This section describes a search for the biaxial strain in the (10-10) plane that brings the in-plane stress of Ge2Pb3Te5 (R-3m) to -1.8 GPa, with a tolerance of 0.2 GPa. All runs use PBEsol in VASP. Only the settings -2, -1, +1 and +2 % are available for runs.

The first run is made at +1 % and gives 0.9 GPa.

The value obtained so far is too high. Since more stretching needs more tensile stress, the next run is made with -2 %, which gives -1.9 GPa.

With this result inside the tolerance, the search is complete after two runs.